# Setting the share of Cd replaced by Mg for a target Poisson's ratio in CdO (rock salt)

Which share of Cd replaced by Mg brings the Poisson's ratio of CdO (rock salt) to 0.26, give or take 0.01? Runs with PBEsol in VASP settle it. The available runs cover 0, 25, 50, 75 and 100 % and nothing in between.

We start at 0 % and obtain 0.35.

An extreme setting was tried first, and the result was too high. The settings on the far side of it do not exist, so the search turns to 25 %. This run gives 0.33.

The result is closer, but not yet at the target, so we continue to 75 % and get 0.26.

This result falls inside the tolerance, and the search stops here.